Target: a volume per atom of 11.983 Å³ for Sr2TiRuO6 (I4/m), give or take 0.010 Å³. The setting to find is the strain along [001] under uniaxial stress. Calculations are done with r2SCAN in VASP. The available settings are -1.5, 0, +1.5 and +3 %. There are no runs at any other setting.

Starting point: +3 %, which gives 12.213 Å³.

The value so far is too high. Since stretching a crystal usually gives it more volume, the next setting to try is +1.5 %, on the side that this points to. It gives 12.137 Å³.

A linear estimate from the last two runs gives about -1.5 %. The closest available setting is -1.5 %, and it gives 11.990 Å³.

Inside the tolerance. The search finishes after three runs.